# Search over pressure for a target volume per atom in Sr2TiNbO6 (P4/mmm)

At which pressure does the volume per atom of Sr2TiNbO6 (P4/mmm) come to 12.996 Å³, within 0.020 Å³? We answer this with calculations using MACE-MPA-0 in MACE. Runs are possible only at 0, 2, 4 and 6 GPa, and the search therefore stays within this set.

Starting at 2 GPa, we find 12.845 Å³. The current value is too low. Since pressure lowers the volume per atom, the search moves to 0 GPa, which gives 12.992 Å³. That meets the tolerance, so no further run is needed.